Finding a crystal with a chosen density of states near the Fermi level among crystals that contain nickel

The question here is which of 13 crystals that contain nickel has a density of states near the Fermi level of 0.62 states/eV per atom, within 0.03 states/eV per atom. The density of states near the Fermi level is calculated one candidate at a time with PW91 in VASP. Before these calculations, all structures were relaxed with PBE. To guide the choice, the table below gives the known mean atomic mass of every candidate.

| candidate | structure | mean atomic mass (u) |
|---|---|---|
| AlNiWMo | F-43m | 91 |
| NiPtGe2 | Pmn2_1 | 100 |
| NiCuAuPt | Pmm2 | 129 |
| ZnFeNiAg | Pmm2 | 72 |
| LaZnNiSi | Cmmm | 73 |
| NiCu3 | R-3m | 62 |
| MnFeNi3Pt3 | P4mm | 109 |
| CoNiAs2 | P-3m1 | 67 |
| Fe2CoNiB4 | Pm | 34 |
| AlNi | CsCl type | 43 |
| YNi2Si2 | I4/mmm | 52 |
| TiNiWMo | F-43m | 97 |
| NiCu7 | Im-3m | 63 |

Among crystals that contain nickel, a higher mean atomic mass has mostly gone together with a higher density of states near the Fermi level in earlier results. The search uses this as a guide.

The search begins with LaZnNiSi. Its calculated density of states near the Fermi level is 0.78 states/eV per atom. Since the value is too high, the next candidate is YNi2Si2, with a lower mean atomic mass of 52 u. Its result is 0.62 states/eV per atom. Since this is within the tolerance of the target, no further crystals need to be examined.